**Tuning the band gap of NaLi5P2 (P3m1) by biaxial strain in the (0001) plane**

The question is at which biaxial strain in the (0001) plane the band gap of NaLi5P2 (P3m1) reaches 0.74 eV, within 0.01 eV. We answer it with LDA calculations in Elk. We took the crystal structures from an earlier relaxation with PBEsol. Each run must use one of the settings -2, -1, 0, +1 and +2 %. Other settings are not available.

At 0 %, the first calculation gives 0.83 eV. The result lies above the target. Since one run gives no direction, we probe at −1 % and get 0.79 eV.

A straight line through the two latest points gives about −2.3 %. We run the nearest available setting, −2 %, and get 0.74 eV. Since this value is within the tolerance, we stop here, after three runs.